At what strain along [110] under uniaxial stress does the volume per atom of Cs2SnPbCl6 (P4/m) reach 32.385 Å³, within 0.030 Å³? Calculations with PET-OMAD-S+D3(BJ) in UPET were used to find out. Bear in mind that we can only look at -3, -2, -1 and 0 %, since those are the settings for which runs can be done here.

At −1 %, the starting point, the result is 32.190 Å³. The value so far is too low. Since stretching a crystal usually gives it more volume, the next setting to try is 0 %, which gives 32.392 Å³. That meets the target within the tolerance, which ends the search after two runs. To hit 32.385 Å³ exactly, interpolation between the runs suggests a setting of about −0.03 %.